Question: at which biaxial strain in the (0001) plane does the density of SrGaGeH (P3m1) reach 5.14 g/cm³, within 0.01 g/cm³? Answered with PBEsol calculations in ABINIT. Runs are limited to 0, +0.5, +1 and +1.5 %.

Run 1 at 0 % yields 5.17 g/cm³. So far the result is too high. Because stretching a crystal usually lowers its density, the search moves to +1 %. The result there is 5.10 g/cm³. The last two points put the target near +0.43 % on a straight line. Run at +0.5 %, the nearest available, gives 5.13 g/cm³. That lies close enough to the target of 5.14 g/cm³, and the search stops here after three runs.